Searching among films with (100) faces for a target ionisation energy

Which of 13 films with (100) faces has an ionisation energy of 7.5 eV, within 0.1 eV? To find out, the ionisation energy was calculated for one candidate after another with PBE in GPAW. The band gap of each candidate is already known from earlier calculations and is listed in the table below.

```
candidate	crystal structure	film	band gap (eV)
ZrO2(100)	P4_2/mnm	12.3 Å	3.674
BaCdSbF(100)	P4/nmm	7.0 Å	0.458
Zn3SO2(100)	Imm2	3.5 Å	2.510
YTeF(100)	P4/nmm	8.1 Å	1.358
AlIn2Cu3O6(100)	C2/m	21.4 Å	0.161
ZnAs(100)	Pbca	8.6 Å	0.794
SrBr2(100)	Pnma	5.8 Å	4.556
SrCaH4(100)	Pmn2_1	5.6 Å	3.245
SnPbSe2(100)	P4/nmm	8.7 Å	0.831
Cd3Br4F2(100)	I4/mmm	8.1 Å	2.323
ZrGeO4(100)	I-4m2	5.8 Å	2.489
AlGa2SbAs2(100)	Imm2	4.2 Å	1.054
Mg3Zn2Sn3O8(100)	–	8 Å, Sn at the surface	1.192
```

Among films with (100) faces, previous results show that the ionisation energy is mostly higher where the band gap is larger, so the choice was guided by the band gap.

The first candidate is BaCdSbF(100), and its ionisation energy comes out as 3.2 eV.

As this is too low, a crystal with a larger band gap was needed, and ZrO2(100), at 3.674 eV, gives 7.5 eV.

This is within the tolerance, so this crystal is the one that was being looked for.